A wanted minimum direct gap among crystals that contain aluminium

Which of these 15 crystals that contain aluminium has a minimum direct gap of 5.15 eV, within 0.10 eV? I calculate the minimum direct gap one candidate at a time, with PBEsol in SIESTA 5.4.2. The geometries come from an earlier r2SCAN relaxation. The mean atomic mass is known in advance for all candidates:

\begin{tabular}{lr}
\hline
candidate & mean atomic mass (u) \\
\hline
Al2CO (P-6m2) & 20.49 \\
Al2B3P2N3 (Cm) & 19.04 \\
Al4SbP3 (Amm2) & 40.33 \\
SrAlSnH (P3m1) & 58.58 \\
LaScAl2O6 (I-42m) & 33.38 \\
Al3B5N8 (P3m1) & 15.44 \\
AlGaInAs3 (P3m1) & 72.72 \\
BaZrAl2O6 (P2\_1/c) & 37.85 \\
Al2GaInSb4 (Cm) & 90.69 \\
Ga3AlN4 (P3m1) & 36.52 \\
AlB3Sb4 (Amm2) & 68.31 \\
LaYAl2O6 (P-3m1) & 37.78 \\
Al3B2As2P3 (R3m) & 34.53 \\
Sc2AlIn2N5 (C2/m) & 41.66 \\
AlInAsP (R3m) & 61.92 \\
\hline
\end{tabular}

I rely on a trend seen in earlier results for crystals that contain aluminium: a higher mean atomic mass usually means a smaller minimum direct gap.

The first calculation, for AlB3Sb4, gives 0.21 eV.

That is below the target. Next is Al3B5N8, with a lower mean atomic mass of 15.44 u. Result: 5.19 eV.

This crystal meets the target. Done after two runs.